Finding the biaxial strain in the (0001) plane that gives HfSe2 (R-3m) a chosen minimum direct gap

For HfSe2 (R-3m), we look for the biaxial strain in the (0001) plane that gives a minimum direct gap of 1.69 eV (within 0.01 eV). Calculations with r2SCAN+rVV10 in VASP will tell us. The crystal structures were relaxed beforehand, with HSE06+D3. Our choice is limited to -3, -1.5, 0, +1.5 and +3 %. Any other setting is outside what we can compute.

The first run is at 0 %. It gives 1.75 eV. The result lies above the target. One run gives no direction, so we test +3 %. That gives 1.81 eV. A linear estimate gives about -3.0 %. We pick -3 %, the closest available setting. The run gives 1.63 eV. From a straight line through the last two results, we expect the target near -1.0 %. The nearest setting on offer is -1.5 %. There we get 1.70 eV. This is close enough to the target of 1.69 eV. We stop here.

Here is the full list of runs. The order is the order of calculation.

| strain (%) | minimum direct gap (eV) |
|---|---|
| 0 | 1.75 |
| 3 | 1.81 |
| -3 | 1.63 |
| -1.5 | 1.70 |